The question here is which of 10 crystals that contain germanium has a longitudinal speed of sound of 3.95 km/s, within 0.10 km/s. The longitudinal speed of sound is calculated with PET-OMat-S in UPET, for one candidate at a time. For guidance we have the mean atomic mass of each candidate, which is known in advance and given in the following table.

```
candidate    structure  mean atomic mass (u)
Fe2CoGe          F-43m                 60.81
MgHg3Ge2Se8         C2                100.22
Ti2PdPtGe4          Pm                 85.97
Si5Ge3SnC3          Cm                 42.75
Lu2AgGe2        P4/mbm                120.61
Si7Ge4C3           R3m                 37.37
SiGeSn2N4       Pmc2_1                 49.27
Nb2Ge        CdI2 type                 86.15
Ni3Ge2           P-6m2                 64.27
SrLaPd4Ge4        Pmmn                 94.27
```

Earlier results for crystals that contain germanium show that those with a higher mean atomic mass mostly have a lower longitudinal speed of sound. This guides the choice among the candidates.

1. For the first candidate, Si5Ge3SnC3, the longitudinal speed of sound is found to be 6.74 km/s.
2. The value is above the target, and the next candidate is therefore MgHg3Ge2Se8, whose mean atomic mass of 100.22 u is higher. Its result is 2.82 km/s.
3. Taking the last two results as lying on a straight line, one expects the target near a mean atomic mass of 83.65 u. We therefore calculate Ti2PdPtGe4, whose mean atomic mass of 85.97 u is the closest left, and obtain 4.40 km/s.
4. The last two results, read as a straight line, place the target at a mean atomic mass of about 90.03 u. This points to Nb2Ge, the nearest of the remaining candidates at 86.15 u, which gives 4.97 km/s.
5. Contrary to the rule of thumb, Nb2Ge takes the result further from the target, which shows that the mean atomic mass is not the only factor at work. We continue the search all the same. To bring the result down, a crystal with a higher mean atomic mass is chosen, namely SrLaPd4Ge4 at 94.27 u, and it yields 4.01 km/s.

The value lies within the tolerance, so this is the crystal the search was meant to find.